For GaP (zinc blende), the biaxial strain in the (001) plane is varied until the minimum direct gap is 1.94 eV within 0.01 eV. Each run is a PBE+D3(BJ) calculation in Quantum ESPRESSO 7.5. These calculations use structures previously relaxed with PBEsol. Possible settings: -2.25, -1.5, -0.75 and 0 % only.

A first calculation at 0 % yields 1.89 eV.
First run at an end of the range: too low. Remaining settings all lie on one side, and −1.5 % is next, with 1.97 eV.
The last two runs give a linear estimate of about −0.94 %. Nearest available: −0.75 %, with 1.94 eV.
Target reached within the tolerance after three runs, so no further runs are needed.